Finding the biaxial strain in the (001) plane that gives AlCu (C2/m) a chosen density

The task is to find the biaxial strain in the (001) plane at which AlCu (C2/m) has a density of 5.326 g/cm³. A result within 0.008 g/cm³ counts. We use PET-OMat-S in UPET. Keep in mind that we cannot pick any setting we like. Runs exist for 0, +0.75, +1.5 and +2.25 % and nothing else.

Our starting point is 0 %. There the value is 5.380 g/cm³. Physics tells us that stretching a crystal usually lowers its density. The value is too high, so we step to +0.75 %. The result is 5.326 g/cm³. This is within the tolerance, and the search ends. In total we made two runs.